This search covers 9 single layers. The target effective hole mass is 1.5 mₑ, within 0.1 mₑ. Candidates are calculated one after the other with r2SCAN in VASP. The candidates and their band gap, as known from earlier calculations, are as follows.

\begin{tabular}{lr}
\hline
candidate & band gap (eV) \\
\hline
MgH2O2 & 4.05 \\
Ga4TeSe2S & 1.90 \\
ScBi2SbTe6 & 1.10 \\
HfTiS4 & 0.74 \\
SbPO4 & 5.02 \\
Al4TeSe2S & 1.98 \\
Sn2PNCl2 & 0.99 \\
Cr2Br3Cl3 & 2.25 \\
BiTeI & 1.82 \\
\hline
\end{tabular}

Earlier results for single layers show a trend. Those with a larger band gap mostly have a larger effective hole mass. This guides the choice of candidates. Run 1 is for MgH2O2. It gives 1.1 mₑ. Below the target. Next candidate: SbPO4, with a larger band gap of 5.02 eV. Result: 1.5 mₑ. This crystal meets the target. The search is complete.